Among 12 crystals that contain tellurium, one was sought with a minimum direct gap of 1.07 eV, within 0.09 eV. The HSE06 calculations, run in VASP, took one candidate at a time. The atomic positions and cells came from an earlier relaxation with PBE.

For each candidate, the mean atomic mass was known beforehand:

| candidate | structure | mean atomic mass (u) |
|---|---|---|
| CaTiTeO2 | P4/mmm | 49.51 |
| Zn3TeSeS | P3m1 | 72.46 |
| Ge4PbTe3Se2 | I4mm | 103.85 |
| Ge5Te4S | Cm | 90.56 |
| CdHg2Te3 | P3m1 | 149.40 |
| Pb5Te2S3 | I-4m2 | 138.74 |
| InAgTeS | P1 | 95.59 |
| BaMgTeS | R3m | 80.32 |
| ZnCd2Te2Se | P3m1 | 104.06 |
| MgTe2 | Pa-3 | 93.17 |
| MgZnTe2 | Pmn2_1 | 86.22 |
| Cs2LaYZn2Te6 | C2/m | 115.83 |

This rule held for crystals that contain tellurium in earlier results: those with a higher mean atomic mass mostly had a smaller minimum direct gap. It shaped the order of the search. First came CdHg2Te3, and its minimum direct gap turned out to be 0.21 eV. That was too low, so the next candidate had a lower mean atomic mass: Cs2LaYZn2Te6, with 115.83 u. It gave 2.29 eV. The last two points, on a straight line, placed the target at a mean atomic mass of about 135.52 u. Among those left, Pb5Te2S3 with 138.74 u came closest. Its result was 1.10 eV. That was close enough to 1.07 eV, so this crystal was the one the search had been looking for. It took three runs.